**Finding the shear strain between [1-100] and [11-20] that gives Al4C3 (R-3m) a chosen band gap**

The aim here is to find the shear strain between [1-100] and [11-20] at which the band gap of Al4C3 (R-3m) reaches 1.058 eV, to within 0.010 eV. This was done with calculations using PBEsol+D3(BJ) in VASP 6.6.1. All structures had first been relaxed with HSE06, and these relaxed structures were then used for the calculations. The calculations were limited to the settings 0, +1.2, +2.4 and +3.6 %. Any answer therefore refers to one of these values rather than to a point in between.

A first run was made at 0 %, and the result is 1.249 eV. The first run used the setting at one end of the available range, and the value it gave was too high. This meant that only the settings on one side of it were left to try, so the next run used +2.4 %, which gave 1.056 eV. This lies close enough to the target of 1.058 eV, and the search was therefore stopped after two runs. Interpolation between the runs places exactly 1.058 eV at about +2.38 %.